Calculations with PBEsol, done in GPAW, are used to find the biaxial strain in the (110) plane at which the band gap of GeS2 (I-42d) comes to 2.349 eV, within a tolerance of 0.007 eV. For reference, the available settings are -1.2, 0, +1.2 and +2.4 %, and no others.

Starting at -1.2 %, the calculation gives 2.281 eV. Since the first run already used the outermost setting and fell short, only one side of the range is left to try. With +1.2 %, the value comes out at 2.334 eV.

The last two points define a straight line that meets the target at about +1.9 %. At +2.4 %, the closest available setting, the value is 2.367 eV. Neither +1.2 % nor +2.4 % gives a result within the tolerance, although the target of 2.349 eV lies between them and they are neighbours. The closer of the two is +1.2 %, at 2.334 eV. Linear interpolation puts the target at about +1.7 %.